The task is to identify which of 10 crystals of four elements has an effective hole mass of 0.90 mₑ within 0.03 mₑ. Candidates are calculated one after another with LDA, using CP2K 2026.2. Structural relaxation was carried out with PBEsol before the calculations reported here. The minimum direct gap of each candidate, known from earlier calculations, is listed in the following table.

| candidate | minimum direct gap (eV) |
|---|---|
| Ga3InAsP3 (Cm) | 0.76 |
| MgZn3Cd2O6 (Cm) | 0.37 |
| YSc3B2N6 (Cm) | 2.21 |
| Cs2Sn2Br3Cl3 (P4mm) | 0.74 |
| In2Ag2GeS6 (Cc) | 0.58 |
| Ge3TeSeS (Cm) | 0.30 |
| Al3GaAsP3 (R3m) | 1.58 |
| Mg2Zn3SeS4 (R3m) | 1.51 |
| Al2Ga3InN6 (Cm) | 1.79 |
| Si2GeSn3N8 (Imm2) | 1.02 |

The choice of the next candidate was guided by earlier results for crystals of four elements, according to which the effective hole mass mostly rises with the minimum direct gap.

The search is started with MgZn3Cd2O6, which gives 0.30 mₑ.

Since the value is too low, the search moves to a larger minimum direct gap. For Si2GeSn3N8, with 1.02 eV, 0.89 mₑ is obtained.

As this value lies within the tolerance of the target, the search among the crystals was concluded with this candidate.